## Finding the pressure at which TlS (I4/mcm) reaches a target mean nearest-neighbour distance

Using GPAW with r2SCAN, we search for the pressure that gives TlS (I4/mcm) a mean nearest-neighbour distance of 2.72 Å, accepting any result within 0.01 Å of this value. The setup permits computations at 0, 2, 4 and 8 GPa, and no further settings are included in the series.

Starting at 0 GPa, we obtain 2.77 Å.
As the current result is too high and pressure usually brings the atoms closer together, the search continues on the side this indicates, with 2 GPa. That run gives 2.74 Å.
A linear estimate based on the two latest runs puts the target near 3.3 GPa. Running at 4 GPa, the nearest available setting, we obtain 2.72 Å.
Since this falls inside the tolerance, the search ends, after three runs in total.

The runs described above are listed in the table below in the order in which they were carried out.

| pressure (GPa) | mean nearest-neighbour distance (Å) |
|---|---|
| 0 | 2.77 |
| 2 | 2.74 |
| 4 | 2.72 |